The aim was to find the biaxial strain in the (001) plane that brings the band gap of Si5Sn (P2_1/m) to 0.710 eV, within 0.010 eV. I calculated it with HSE03 in VASP. I had relaxed the crystal structures with r2SCAN before these calculations. Calculations are possible at -2, -1, 0, +1 and +2 % only, and at no other setting.

My first run was at 0 %, and the result is 0.622 eV. Too low, but from one run alone I could not tell which way to move. A second run at +2 % gives 0.733 eV.

Since the target falls between the results at 0 % and +2 %, the next run was at +1 %, between the two. The result is 0.707 eV. With this result the search is finished, after three runs in total.